We sought the share of Sr replaced by Ca at which the density of BaSr3Sb2O (I4mm) reaches 4.645 g/cm³ within 0.030 g/cm³, using HSE06 calculations in the unnamed code. Calculations are available only at the following settings: 0, 33.3, 66.7 and 100 %.

The search started at 0 % with a result of 4.891 g/cm³. The first run used the extreme setting and returned a value that was too high. This left settings on a single side of it, of which 33.3 % was tried next. The result was 4.646 g/cm³. With the target of 4.645 g/cm³ reproduced within the tolerance, the search is complete.